Tuning the band gap of BiIO (single layer) by changing the biaxial strain in its plane

Here we want to know what biaxial strain in its plane brings the band gap of BiIO (single layer) to 1.430 eV, within a tolerance of 0.009 eV. Each step is a calculation with PBEsol using GPAW. You cannot pick any value you like here. Runs are possible at 0, +0.75, +1.5 and +2.25 %, and at no other settings.

As a first run, we take +2.25 %. This gives 1.371 eV.

The first run already used a setting at the end of the range, and its value came out too low. That leaves only the settings on one side of it, so the next run uses +0.75 %. It gives 1.488 eV.

From the last two runs, a linear estimate puts the target at roughly +1.49 %. We take +1.5 %, the nearest available setting, and obtain 1.429 eV.

Here the result matches the target of 1.430 eV within the tolerance, and the search ends.